The task was to find the biaxial strain in its plane at which the work function of ZrSnSe4 (single layer) reached 5.77 eV, within 0.01 eV. This was determined with PBEsol calculations in GPAW. The available runs covered -1.6, -0.8, 0, +0.8 and +1.6 %, and nothing in between or beyond.

The first run, at 0 %, gave 5.83 eV. The first value was above the target. A probe at +0.8 % was made next and yielded 5.88 eV. A straight line through the last two runs reached the target at about -0.96 %. The nearest available setting was -0.8 %, which gave 5.78 eV. The result met the target of 5.77 eV within the tolerance, so no further runs were made.